### Picking a crystal by its net spin moment per atom from films that contain cobalt

Suppose we need a net spin moment per atom of 1.08 μB, within 0.05 μB, and have 11 films that contain cobalt to choose from. Using PBE in SIESTA 5.4.2, we calculate the net spin moment per atom of one candidate after another. We start from the density of states near the Fermi level values of the candidates, which come from earlier calculations:

| candidate | crystal structure | film | DOS within 0.2 eV of the Fermi level (states/eV per atom) |
|---|---|---|---|
| CoRu4(10-10) | – | 12 Å, Co at the surface | 1.2 |
| Al3Ga2Co5(110) | – | 10 Å, Ga at the surface | 0.6 |
| CoCu2Ag(110) | P4/mmm | 3.8 Å | 0.6 |
| CoNi2Pd(010) | C2/m | 7.8 Å | 1.4 |
| CoNiSi2(110) | Pmm2 | 6.6 Å | 0.6 |
| FeCoB(010) | Ima2 | 7.6 Å | 0.8 |
| Co2CuAg(110) | P4mm | 5.7 Å | 0.8 |
| FeCoNi(001) | P2/m | 6.1 Å | 0.9 |
| CoRh(10-10) | R-3m | 6.1 Å | 1.5 |
| HfCoSi(110) | – | 8 Å, Co at the surface | 0.7 |
| CoIr(10-10) | NiAs type | 6.9 Å | 1.5 |

Earlier results for films that contain cobalt show that those with a higher density of states near the Fermi level mostly have a larger net spin moment per atom. We use this to guide the choice.

First comes FeCoNi(001): 1.73 μB. Since the value is too high, the next candidate has a lower density of states near the Fermi level: Al3Ga2Co5(110) with 0.6 states/eV per atom, giving 0.05 μB. Since the value is too low, the next candidate has a higher density of states near the Fermi level: FeCoB(010) with 0.8 states/eV per atom, giving 1.11 μB. That is close enough to the target of 1.08 μB, so this crystal is the answer.